## Finding the biaxial strain in the (0001) plane that gives GaAlN2 (P3m1) a wanted strain normal to the plane

At which biaxial strain in the (0001) plane does the strain normal to the plane of GaAlN2 (P3m1) reach -1.05 %, within 0.10 %? We answer this with PBE+D3 calculations in VASP. The choice is limited to -2, -1, +1 and +2 %, the only settings at which runs can be made.

Start with +1 %: the result is -0.50 %. Because a crystal that is stretched in a plane usually gets thinner across it, a value that is too high points to +2 %. That run gives -1.01 %. That is close enough to the target of -1.05 %, and we are done after two runs.